Our goal is a crystal with a mean nearest-neighbour distance of 2.128 Å, within 0.030 Å, among 14 crystals of space group P3m1. With r2SCAN in the unnamed code, we calculate one candidate at a time until we find one.

For each candidate we already know the mean atomic mass, as listed below.

| candidate | mean atomic mass (u) |
|---|---|
| Cd5HgSe3S3 | 91.31 |
| Ga3InAs2N2 | 62.73 |
| Cd3HgSe4 | 106.71 |
| In3NiPd | 101.91 |
| GaAuPdSb | 123.72 |
| AlCuAgIr | 97.65 |
| Ti2MoCN2 | 38.62 |
| TiSi2SnO8 | 29.23 |
| MgZnSeS | 50.18 |
| Al4PN3 | 22.62 |
| Si5Ge2SnC4 | 37.70 |
| HfTaNbC3 | 81.40 |
| CaZnO2 | 34.36 |
| SiGe4Sn3 | 84.34 |

Earlier results for crystals of space group P3m1 show that those with a higher mean atomic mass mostly have a larger mean nearest-neighbour distance, and we use this to guide the choice of candidates.

1. We start with Ga3InAs2N2, whose mean nearest-neighbour distance comes out as 2.160 Å.
2. Too high. A crystal with a lower mean atomic mass should bring us closer, so we try MgZnSeS with 50.18 u, which gives 2.431 Å.
3. The result for MgZnSeS moved away from the target, against the rule of thumb, so the mean atomic mass is not all that counts. We continue the search. Because the value is above the target, we look for a lower mean atomic mass and take Al4PN3 (22.62 u). Its result is 1.943 Å.
4. A straight line through the last two results puts the target at a mean atomic mass of about 33.07 u. Nearest remaining: CaZnO2 (34.36 u), which gives 2.040 Å.
5. From the last two results, a linear estimate gives a mean atomic mass of roughly 45.01 u. Among the candidates left, Ti2MoCN2 is nearest with 38.62 u. The result is 2.108 Å.

This crystal is therefore the one we were looking for, and the search ends here.